Using VASP with r2SCAN, we search for the pressure at which SnSiO4 (R-3m) has a volume per atom of 21.58 Å³, to within 0.07 Å³. Runs can be done at 0, 2, 4 and 8 GPa, but not at any setting in between or beyond.

Our starting point is 0 GPa, which gives 22.28 Å³. Physics helps here: pressure lowers the volume per atom. As the current value is too high, we move to 2 GPa. The result is 21.91 Å³. Drawing a straight line through the last two points puts the target near 3.8 GPa, so we run at 4 GPa, the closest setting available, and get 21.57 Å³. That meets the target: at 4 GPa the result is 21.57 Å³, after three runs in total.